Determination of the biaxial strain in the (100) plane at which CuBSe2 (I-42d) attains a target minimum optical phonon frequency

For CuBSe2 (I-42d), the biaxial strain in the (100) plane giving a minimum optical phonon frequency of 62 cm⁻¹, with a tolerance of 1 cm⁻¹, was searched for. The calculations were carried out at the PBEsol level using the unnamed plane-wave code. For this search, computations are limited to the settings -4.5, -3, -1.5 and 0 %.

The starting point was 0 %, for which 75 cm⁻¹ was found. A value above the target was obtained in the first run, which used a setting at one end of the range. The search is therefore continued on the one remaining side, with -1.5 %. The result is 70 cm⁻¹.

Drawing a straight line through the last two points yields about -3.9 % for the target. The next run was therefore performed at -4.5 %, giving 52 cm⁻¹. According to a straight line through the last two runs, the target lies at about -2.8 %. The closest setting available, -3 %, gave 62 cm⁻¹. The target of 62 cm⁻¹ is thus met within the tolerance, and the search is ended after four runs.

The runs are summarized below in chronological order.

```
strain (%)  min. optical phonon at Γ (cm⁻¹)
0                                        75
-1.5                                     70
-4.5                                     52
-3                                       62
```